**Finding the biaxial strain in the (0001) plane that gives WMoS4 (P-6m2) its target band gap**

For WMoS4 (P-6m2), we are looking for the biaxial strain in the (0001) plane that gives a band gap of 0.41 eV within 0.03 eV. Each run is a PBE+D3(BJ) calculation in VASP. The available settings are 0, +1.5, +3 and +4.5 %, and nothing in between can be run.

First up is the run at +4.5 %, which gives 0.20 eV.

A value that is too low from the very end of the range narrows things down to one side. Our next run therefore used +1.5 %, and it returned 0.69 eV.

The linear estimate from the two most recent runs is about +3.2 %, so we went to the nearest available setting, +3 %. That gives 0.43 eV.

With that inside the tolerance, we can stop. The search used three runs altogether.

All runs from this round are collected below, oldest first.

```
strain (%)  band gap (eV)
4.5                  0.20
1.5                  0.69
3                    0.43
```